Selecting from crystals of four elements by band gap

The task was to identify, among 9 crystals of four elements, a crystal with a band gap of 1.09 eV ± 0.20 eV. I calculated candidates one by one using G0W0@PBE in VASP 6.6.1. The crystal structures were relaxed beforehand with PBE. The table below lists the mean atomic mass of each candidate, which was already known.

\begin{tabular}{lr}
\hline
candidate & mean atomic mass (u) \\
\hline
CsAu3AsCl (P3m1) & 139.03 \\
ZrTiSn2O6 (P4mm) & 47.25 \\
Li2H2SO (Pm) & 10.66 \\
Mg3TeSeS (P3m1) & 51.92 \\
Sc2AlGaN4 (Cm) & 30.33 \\
YGaIn2O6 (P-6m2) & 48.43 \\
AlGaN2O8 (C2) & 21.06 \\
Ga4SbAsP2 (Pmm2) & 67.19 \\
Li7AgAuN3 (R3m) & 32.95 \\
\hline
\end{tabular}

Earlier results for crystals of four elements link the two properties: a higher mean atomic mass mostly means a smaller band gap. I pick the candidate accordingly.

Starting candidate: Sc2AlGaN4, result 2.15 eV. Since the value exceeds the target, I took ZrTiSn2O6, whose mean atomic mass is higher at 47.25 u. The result was 2.21 eV. For ZrTiSn2O6 the value moved the wrong way, so the mean atomic mass is only a rough guide. The search continued. Since the value exceeds the target, I took Ga4SbAsP2, whose mean atomic mass is higher at 67.19 u. The result was 0.94 eV. This crystal is the one I was looking for.